The question addressed here is at which strain along [010] under uniaxial stress the effective hole mass of Lu2ScAlO6 (C2/m) reaches 1.18 mₑ, within 0.01 mₑ. It is answered by N12 calculations in VASP. All values refer to crystal structures that had been relaxed with r2SCAN in an earlier step. Only the settings -3, -1.5, 0, +1.5 and +3 % are accessible to the calculations.

The first run, at −3 %, gives 1.12 mₑ.

The search began at an extreme of the available settings. The value obtained there was too low, which leaves only settings on one side. Of these, −1.5 % is taken next and gives 1.18 mₑ. The result is within the tolerance, so the search is complete after two runs.